### Finding a target band gap among crystals that contain niobium

Which of 13 crystals that contain niobium has a band gap of 5.0 eV, within 0.2 eV? I calculated the band gap with PBEsol+DMFT in w2dynamics 1.1.5 on the bands of Quantum ESPRESSO 7.5, one candidate at a time. All calculations start from structures that I relaxed earlier with HSE06. The calculations assume a paramagnet at 600 K. The table below gives the known mean atomic mass of every candidate.

| candidate | structure | mean atomic mass (u) |
|---|---|---|
| La2TaNbS8 | C2 | 67 |
| BaNbNO2 | P4mm | 55 |
| LaNbS4 | C2/c | 60 |
| LiNbO3 | R3c | 30 |
| NbCoGe | half-Heusler | 75 |
| NbCoSi | half-Heusler | 60 |
| Li2TaNbSe6 | R3 | 76 |
| LiNbSe3 | R3c | 67 |
| CaNbNO2 | P4mm | 36 |
| NbInO4 | P2/c | 45 |
| NbCuN2 | R-3m | 46 |
| NbAlO4 | C2/m | 31 |
| SrNbNO2 | P4mm | 45 |

For crystals that contain niobium, earlier results indicate that a higher mean atomic mass mostly goes with a smaller value of band gap, and I chose the candidates with this in mind. For the first candidate, SrNbNO2, the band gap is 2.4 eV. Too low, so I looked for a lower mean atomic mass and took LiNbO3 (30 u). The result is 4.9 eV. This crystal is the one I was looking for.